# Controlling the volume per atom of AlP (zinc blende) through the biaxial strain in the (001) plane

The aim was to find the biaxial strain in the (001) plane at which the volume per atom of AlP (zinc blende) reached 21.30 Å³ within 0.04 Å³. This was determined from GFN1-xTB calculations in tblite. The grid of settings comprised -2, -1, 0, +1 and +2 % only.

The initial setting was 0 %, giving 21.50 Å³.

The result was too high. It is known that stretching a crystal usually gives it more volume. The search therefore moved to -1 %, and this run gave 21.29 Å³.

With this result inside the tolerance, the search ended.

An interpolation of the results indicated that exactly 21.30 Å³ would be obtained at roughly -0.95 %.